Finding the share of Si replaced by Ge that gives Si2N2O (Cmc2_1) the wanted mean nearest-neighbour distance

We want the share of Si replaced by Ge at which Si2N2O (Cmc2_1) has a mean nearest-neighbour distance of 1.8085 Å, within 0.0070 Å. The calculations for this are done with PBE in CP2K. We can only run the calculations at the following settings: 0, 25, 75 and 100 %. Values in between are not available.

For a start, we try 0 %, which gives 1.6770 Å. Here is what we know so far: the first run used the end of the range, and its value is too low. The remaining settings all lie on one side of it. Trying 25 % next, we get 1.6927 Å.

The last step went the right way but not far enough, so we go further, to 75 %. This gives 1.7502 Å. Good direction, but not enough. We try 100 %, further on, which gives 1.8133 Å. This result is within the tolerance, and we are done after four runs.